Our question concerns CdS (wurtzite): what biaxial strain in the (11-20) plane brings its mean nearest-neighbour distance to 2.471 Å, give or take 0.002 Å? To find out, we run LDA calculations in GPAW 26.7.0. Only -2.4, -1.2, 0, +1.2 and +2.4 % are available as settings for the runs, and any answer must be chosen from among them.

Our first run is at 0 %, and it comes out at 2.488 Å.

Our current result is too high, and we know that stretching a crystal usually moves its atoms apart. This tells us which side of the range to search, and the next run, with -2.4 %, gives 2.471 Å. This lies within the tolerance of the target, so the search ends here.